### Selection from crystals of three elements by minimum direct gap

Among 10 crystals of three elements, a crystal with a minimum direct gap of 3.958 eV, within 0.200 eV, is sought. Each candidate is calculated in turn with HSE06@PBE using GPAW. The calculations used structures previously relaxed with r2SCAN.

The mean atomic mass of each candidate is already known and is listed below.

```
candidate                   mean atomic mass (u)
AlHO2 (Pa-3)                                  15
Ga5As4P (Imm2)                                68
Ge2SiN4 (P2_1/m)                              33
AlIn2P3 (P3m1)                                58
KBiS2 (R-3m)                                  78
K2BrCl (R-3m)                                 48
K2PtBr4 (P4/mmm)                              85
Al2CdS4 (I-4)                                 42
Cd2HgF6 (P-3m1)                               60
CsCdCl3 (cubic perovskite)                    70
```

In earlier results for crystals of three elements, the minimum direct gap is mostly smaller when the mean atomic mass is higher. This relation is used to select the next candidate. The search starts with Ge2SiN4, which gives 4.513 eV. Since the value exceeds the target, a crystal with a higher mean atomic mass is chosen next. This is Al2CdS4, at 42 u, which gives 3.911 eV. This crystal therefore meets the criterion, and the search stops after two runs.